# Pressure as a control parameter for the density of W (bcc)

Calculations at the PBE level with the unnamed plane-wave code were used to find the pressure for which the density of W (bcc) equals 18.93 g/cm³ to within 0.02 g/cm³. The search is limited to the values -2, -1, 0, 3, 7, 15 and 100 GPa, at which calculations can be performed.

The search was started at 3 GPa, where 19.11 g/cm³ was found. The value obtained so far was too high. Since pressure raises the density, the search moved to −2 GPa, which gave 18.80 g/cm³. A linear estimate from the previous two runs suggests 0.1 GPa. Accordingly, 0 GPa was chosen as the nearest available setting, yielding 18.92 g/cm³. The target of 18.93 g/cm³ is thus met within the tolerance, and the search was concluded after three runs.